At which strain along [0001] under uniaxial stress does the volume per atom of SiC (P6_3mc) come to 10.21 Å³, within 0.02 Å³? This was determined from PBE+D3(BJ) calculations in GPAW 26.7.0. The available settings are limited to -1.5, 0, +1.5 and +3 %.

A first calculation was made at 0 %, giving 10.33 Å³. The value so far is too high. Since stretching a crystal usually gives it more volume, the next run uses -1.5 %, which gives 10.20 Å³. The target of 10.21 Å³ is thus met within tolerance, and the search stops here. An interpolation between the calculated points places exactly 10.21 Å³ at roughly -1.38 %.